For LiAg3Pd2H4 (Amm2), the mean nearest-neighbour distance depends on the strain along [100] under uniaxial stress. This search finds the strain along [100] under uniaxial stress that gives a mean nearest-neighbour distance of 1.8344 Å, within 0.0009 Å. The calculations are done with PET-MAD-S 1.6 in UPET. The available settings are limited to -1, 0, +1 and +2 %.

The first run is at 0 %. It gives 1.8428 Å. The first value exceeds the target. To find the direction, a second run is made at -1 %. Its result is 1.8469 Å. A straight line through the last two runs reaches the target at about +2.0 %. The nearest available setting is +2 %. The run at +2 % gives 1.8288 Å. The last two results define a straight line. This line meets the target at about +1.1 %. The next run uses the nearest setting, +1 %, and gives 1.8343 Å. This value lies within the tolerance. The search is complete after four runs.